At which share of Sr replaced by Ca does the volume per atom of SrO (rock salt) equal 16.3 Å³, within 0.2 Å³? Rigid-ion Morse calculations in LAMMPS 22 Jul 2025 are used to answer this. Runs are available at 0, 25, 50, 75 and 100 % and at no intermediate or further settings.

A first run at 50 % results in 15.3 Å³. The first value is under the target. To find which way to go, 0 % is tried next, which gives 17.0 Å³. A linear estimate from the last two results gives about 21 %. The closest setting that can be used is 25 %, and it gives 16.2 Å³. This is sufficiently close to the target of 16.3 Å³, so the search ends after three runs.